**Finding the pressure that gives Sc2GeTe3Se (Imm2) a target mean nearest-neighbour distance**

Using PET-OMAD-S in UPET 0.3.1, we looked for the pressure at which the mean nearest-neighbour distance of Sc2GeTe3Se (Imm2) equals 2.7839 Å to within 0.0008 Å. Because runs can only be done at 0, 0.5, 1 and 1.5 GPa, the question has to be settled at one of these settings.

Starting from 1.5 GPa, the result is 2.7734 Å. Our current value is too low. Physics points the way here: pressure usually brings the atoms closer together. Following that, we moved to 1 GPa and obtained 2.7786 Å. The linear estimate from the last two runs is about 0.49 GPa. The closest setting we can use is 0.5 GPa, which yields 2.7838 Å. With that, the result sits within the tolerance of the target, and the search closes after three runs.